Films with (11-20) faces that contain silicon: identification of a crystal with a specified density of states near the Fermi level

Which of 10 films with (11-20) faces that contain silicon has a density of states near the Fermi level of 0.472 states/eV per atom, within 0.020 states/eV per atom? The density of states near the Fermi level is calculated with PBEsol in VASP, one candidate at a time. Earlier calculations give the mean nearest-neighbour distance of all candidates. They are collected in the following table.

\begin{tabular}{lrrr}
\hline
candidate & crystal structure & film & mean nearest-neighbour distance (Å) \\
\hline
TaSiC2(11-20) & R3m & 9.6 Å & 1.907 \\
MnSiSb2(11-20) & P3m1 & 8.1 Å & 2.540 \\
NbSiC2(11-20) & R3m & 9.6 Å & 1.907 \\
TiTaSiGe(11-20) & – & 7 Å, Ge at the surface & 2.499 \\
Ce2NiSi3(11-20) & P-6m2 & 8.1 Å & 2.483 \\
SiSn(11-20) & NiAs type & 5.7 Å & 2.724 \\
IrRuSi4(11-20) & R-3m & 7.6 Å & 2.397 \\
Sr3La2Si10(11-20) & – & 10 Å, La at the surface & 2.641 \\
CoIrSi4(11-20) & R-3m & 3.9 Å & 2.275 \\
Si13Sn2C5(11-20) & – & 8 Å, Sn at the surface & 2.021 \\
\hline
\end{tabular}

For films with (11-20) faces that contain silicon, a larger mean nearest-neighbour distance has mostly been found together with a higher density of states near the Fermi level in earlier results. The next candidate was selected on this basis. For TiTaSiGe(11-20), taken first, the density of states near the Fermi level is found to be 0.826 states/eV per atom. To bring the value down, CoIrSi4(11-20) is calculated (mean nearest-neighbour distance 2.275 Å, smaller): 0.477 states/eV per atom. This result meets the target of 0.472 states/eV per atom, so the crystal sought has been found, after two runs.